Target: a density of 6.563 g/cm³ for Nb4SiCN2 (C2/m), within 0.020 g/cm³, to be reached by adjusting the biaxial strain in the (001) plane. Runs use PBE in VASP. The settings open to us are limited to 0, +1.5, +3 and +4.5 %.

First run at 0 % gives 6.693 g/cm³. Stretching a crystal usually lowers its density. With the current value too high, that points to +3 %, which gives 6.447 g/cm³.

Following a straight line through the last two runs, about +1.6 % should hit the target. At +1.5 %, the nearest setting available, the result is 6.557 g/cm³. Close enough to 6.563 g/cm³, and the search stops here.